The question is which of 12 crystals of space group Cm has a bulk modulus of 79 GPa, within 7 GPa. The bulk modulus is calculated with SevenNet-0 in SevenNet, one candidate at a time. Previously calculated values of the mean nearest-neighbour distance are shown below. Each row is one candidate.

| candidate | mean nearest-neighbour distance (Å) |
|---|---|
| Fe2CoNiB2 | 2.0446 |
| Be4Si3GeAs4P4 | 2.2202 |
| Fe2CoPdB2 | 2.0869 |
| MgZn6O7 | 1.9999 |
| Ti4SN4O | 1.9271 |
| Si6Ge3C | 2.2116 |
| Cd7Te4Se2S | 2.7119 |
| YAlGa2O6 | 1.9097 |
| Ga5Sb2AsP2 | 2.4583 |
| Fe2CoPtB2 | 2.0877 |
| Cd4TeSeS2 | 2.6343 |
| Zn5HgTe6 | 2.6895 |

Among crystals of space group Cm, a larger mean nearest-neighbour distance usually goes with a lower bulk modulus. The search uses this to pick the next candidate.

First, Zn5HgTe6 is calculated. It gives 41 GPa. The last result is too low. A smaller mean nearest-neighbour distance should help, so Cd4TeSeS2 (2.6343 Å) is calculated. It gives 42 GPa. This lies below the target. Next is Ga5Sb2AsP2, whose mean nearest-neighbour distance is smaller, at 2.4583 Å. Its result is 54 GPa. A linear estimate from the last two results points to a mean nearest-neighbour distance near 2.0916 Å. The closest remaining candidate is Fe2CoPtB2 (2.0877 Å). Its result is 226 GPa. The value is too high. The next crystal, Be4Si3GeAs4P4, has a larger mean nearest-neighbour distance of 2.2202 Å. The result is 69 GPa. A straight line through the last two results puts the target at a mean nearest-neighbour distance of about 2.2118 Å. Of the crystals left, Si6Ge3C comes nearest, with 2.2116 Å. It gives 77 GPa. This crystal meets the target. No further candidates were checked.